With r2SCAN in VASP, 9 crystals that contain cadmium are calculated one at a time until an effective hole mass within 0.010 mₑ of 0.331 mₑ is found. The table below lists the band gap of each candidate, taken from earlier calculations.

| candidate | band gap (eV) |
|---|---|
| MgZn3CdSe5 (Imm2) | 1.77 |
| GaInCd4Ag2Se8 (Amm2) | 0.73 |
| Cd3SeS2 (R3) | 1.37 |
| ZnCdSe2 (P-4m2) | 1.29 |
| Cd4Hg2SeS5 (P3m1) | 0.32 |
| SrCaCd4As4 (C2/m) | 0.68 |
| GaCd2AgS4 (Pmn2_1) | 1.56 |
| Y2CdSe4 (spinel) | 1.08 |
| MgCdC2S6 (R-3) | 1.13 |

Earlier results for crystals that contain cadmium show that those with a larger band gap mostly have a larger effective hole mass. This guides the choice of candidates.

First to be calculated is GaCd2AgS4, with 0.520 mₑ.

The result exceeds the target. The next candidate therefore has a smaller band gap: ZnCdSe2 (1.29 eV), which gives 0.255 mₑ.

Joining the two latest results by a straight line places the target near a band gap of 1.37 eV. Cd3SeS2, with 1.37 eV, is the nearest remaining candidate and yields 0.358 mₑ.

After three runs, the search was stopped. The selection rule, applied to the data collected, places the required band gap between 1.29 eV and 1.37 eV. No untried candidate lies within these bounds. Nearest result: Cd3SeS2, with 0.358 mₑ.